The question was which of 9 crystals that contain barium had a formation energy of -2.49 eV/atom, within 0.10 eV/atom. The formation energy was calculated for one candidate at a time with SevenNet-0 in SevenNet 0.13.0. Below, each candidate is listed with its volume per atom, taken from earlier calculations.

| candidate | structure | volume per atom (Å³) |
|---|---|---|
| Ba2MnReSb4 | I-4m2 | 30.0 |
| BaLiF3 | cubic perovskite | 13.4 |
| Ba3Zr2HfO9 | Cmmm | 15.2 |
| BaMnCoAs2 | I-4m2 | 20.6 |
| Ba2Sr2RhIrO8 | Amm2 | 15.1 |
| BaCaZrHfO6 | Pm | 14.6 |
| Ba3AlPO7 | P6_3mc | 18.4 |
| Ba3SrMg2P3Cl3 | Cm | 31.8 |
| Ba3ZrTiSnO9 | Amm2 | 14.4 |

In earlier results for crystals that contain barium, those with a larger volume per atom tended to have a higher formation energy. Candidates were chosen with this in mind.

For the first candidate, Ba3AlPO7, the result was -2.83 eV/atom. To raise the value, Ba2MnReSb4 was calculated next, its volume per atom being 30.0 Å³ and thus larger. The result was -0.37 eV/atom. Drawing a straight line through the previous two results pointed to a volume per atom of about 20.0 Å³. Among those left, BaMnCoAs2 (20.6 Å³) was closest. Its result was -0.62 eV/atom. After three runs, the search ended without a match. The results so far and the rule that guided the search placed the volume per atom of the wanted crystal between 18.4 Å³ and 20.6 Å³, but none of the untried candidates fell in that range. The closest result was that of Ba3AlPO7, at -2.83 eV/atom.